Step by step: reaching a chosen transverse strain in BaCaTi2O6 (P4/mmm) by changing the strain along [001] under uniaxial stress

Using r2SCAN+SOC in the unnamed plane-wave code, we calculate the transverse strain of BaCaTi2O6 (P4/mmm) at several settings of the strain along [001] under uniaxial stress, looking for the one that gives 0.407 % within 0.050 %. Runs are available at -2, -1, +1 and +2 % and at no other settings.

The first run, at -1 %, gives 0.251 %.

It helps to recall that a crystal that is stretched in one direction usually shrinks across it. With the value too low, this points us toward -2 %, which gives 0.505 %.

The search ends without a match. The settings -2 % and -1 % sit next to each other, and the target of 0.407 % falls between their results, yet both miss the tolerance. Of the two, -2 % comes closest with 0.505 %. If we draw a straight line between the two results, it meets the target at roughly -1.6 %.